## Matching a wanted effective hole mass among crystals that contain selenium

Which of 12 crystals that contain selenium has an effective hole mass of 0.54 mₑ, within 0.03 mₑ? To answer this, the candidates are calculated one at a time with rev-vdW-DF2 in Quantum ESPRESSO. The table below lists the minimum direct gap of each candidate. These values come from earlier calculations.

<table>
<tr><th>candidate</th><th>structure</th><th>minimum direct gap (eV)</th></tr>
<tr><td>W4SeS7</td><td>P3m1</td><td>1.37</td></tr>
<tr><td>ZrHf2Se6</td><td>C2/m</td><td>0.42</td></tr>
<tr><td>Ga4TeSe2S</td><td>Cm</td><td>0.84</td></tr>
<tr><td>W3MoSe8</td><td>Pmm2</td><td>1.12</td></tr>
<tr><td>Ba2Bi2Se5</td><td>P-3m1</td><td>0.47</td></tr>
<tr><td>Ge4Se3S</td><td>P2_1</td><td>0.99</td></tr>
<tr><td>Ge5Sn3Se5S3</td><td>Pm</td><td>0.75</td></tr>
<tr><td>Sn2SeS</td><td>Pmc2_1</td><td>0.84</td></tr>
<tr><td>PtSnP2Se6</td><td>C2</td><td>0.75</td></tr>
<tr><td>SnPbSeS</td><td>Amm2</td><td>0.68</td></tr>
<tr><td>HfSn2SeS5</td><td>P3m1</td><td>1.13</td></tr>
<tr><td>W2TeSe3</td><td>P3m1</td><td>1.12</td></tr>
</table>

Earlier results for crystals that contain selenium show that those with a larger minimum direct gap mostly have a larger effective hole mass. This guides the choice.

The first candidate is ZrHf2Se6. Its effective hole mass comes out as 0.28 mₑ. This lies below the target. A crystal with a larger minimum direct gap is tried next: Ba2Bi2Se5, at 0.47 eV. The result is 0.52 mₑ. That matches the target. No further crystal needs to be checked.